We sought which of 10 germanium-doped crystals has a substitution energy of 4.994 eV, within 0.100 eV, calculating the substitution energy one candidate at a time with r2SCAN in the unnamed plane-wave code. Table entries below give the change in volume per atom of each candidate as known from earlier calculations.

```
candidate,crystal structure,defect,change in volume (%)
TiTaAl2,P2/m,"Ge-doped, cell of 36 atoms",-0.092
Zr2InC,P6_3/mmc,"Ge-doped, cell of 32 atoms",-1.239
Ta2GaC,P6_3/mmc,"Ge-doped, cell of 32 atoms",3.650
Sc2AlSi2,P4/mbm,"Ge-doped, cell of 30 atoms",0.120
Ga4AsP3,Amm2,"Ge-doped, cell of 32 atoms",0.479
Nb2WSi3C6,P3m1,"Ge-doped, cell of 48 atoms",3.187
NiSb,NiAs type,"Ge-doped, cell of 32 atoms",-1.294
GaAlN2,Cm,"Ge-doped, cell of 36 atoms",1.093
Ga2In5As5P2,R3m,"Ge-doped, cell of 42 atoms",0.634
TiV3Al2C2,P3m1,"Ge-doped, cell of 32 atoms",-0.281
```

In earlier results for germanium-doped crystals, crystals with a larger change in volume per atom mostly had a higher substitution energy as well, which guides the selection here. For the first candidate, Ge-doped GaAlN2, the calculation gives 3.177 eV. As the result is too low, Ge-doped Nb2WSi3C6 was taken next because of its larger change in volume per atom, 3.187 %, and it gives 3.391 eV. The value lies below the target, and the next candidate, Ge-doped Ta2GaC, has a larger change in volume per atom of 3.650 %. It yields 5.009 eV. The search therefore ends with this crystal, which is the one that was sought.